The search covers 13 crystals of space group I4mm and seeks an elastic constant C11 of 128.67 GPa, within 10.00 GPa. Each step is one PET-OMAD-S calculation in UPET.

The formation energy of each candidate is known from earlier calculations and listed below.

```
candidate   formation energy (eV/atom)
NaYZnN2                        −0.6381
Cu2AgAuSn2                     −0.0507
PdPt3SiGe3                     −0.4784
Zr2NbCN2                       −1.4169
Hf2NbCN2                       −1.4399
Ti2NbCN2                       −1.4329
HfTaNbC3                       −0.8031
ScAlGaN3                       −1.1385
Zn4PbSe2S3                     −0.4451
Pt6BiSb                        −0.1126
ZrTi3Ge2                       −0.7284
SrAuGe3                        −0.4685
Zr2Hf2TiN5                     −1.9330
```

Since earlier results for crystals of space group I4mm mostly pair a higher formation energy with a lower elastic constant C11, the search is guided by the formation energy. Starting with ZrTi3Ge2, the calculation gives 153.67 GPa. To lower the result, the next crystal has a higher formation energy: NaYZnN2, −0.6381 eV/atom, giving 147.17 GPa. Too high, so next a crystal with a higher formation energy: PdPt3SiGe3, at −0.4784 eV/atom. It gives 251.38 GPa. Here the rule of thumb fails: PdPt3SiGe3 moved the result away from the target. Formation energy is not the whole story. The search goes on. Since the value is too high, the next candidate has a higher formation energy: Cu2AgAuSn2, with −0.0507 eV/atom. Result: 126.65 GPa. That is the crystal we were looking for, found after four runs.